The aim is to find the biaxial strain in the (001) plane at which the minimum direct gap of LaLuAl2O6 (I-42m) reaches 6.123 eV, to within 0.010 eV. Calculations with PBEsol0 in the unnamed code are used for this. The geometries used were relaxed with r2SCAN in advance. Only the following settings can be calculated: 0, +1, +2 and +3 %.

First run: 6.210 eV at +2 %. As the value is too high and the direction is not yet known, the next run is at 0 %. It yields 6.031 eV. From the last two runs, a linear estimate places the target at roughly +1.0 %. The run at +1 %, the nearest setting, yields 6.122 eV. That is close enough to 6.123 eV, and the search finishes here.